The aim is to find the biaxial strain in the (0001) plane at which the in-plane stress of ZnTe (P6_3mc) reaches -2.258 GPa, within 0.200 GPa. Calculations with LDA in SIESTA 5.4.2 answer this. Each calculation must use one of the settings -2, -1, +1 and +2 %. Settings outside this list are not available.

The search begins at +1 %, which gives 0.978 GPa. The last result was too high. The correction follows from the fact that more stretching needs more tensile stress. The next run was made at -1 %. This gave -1.044 GPa. Following a straight line through the two latest results, the target should lie near -2.2 %. The run is made at -2 % and yields -2.145 GPa. The result meets the target of -2.258 GPa within the tolerance. No further run is needed, and the search ends after three runs.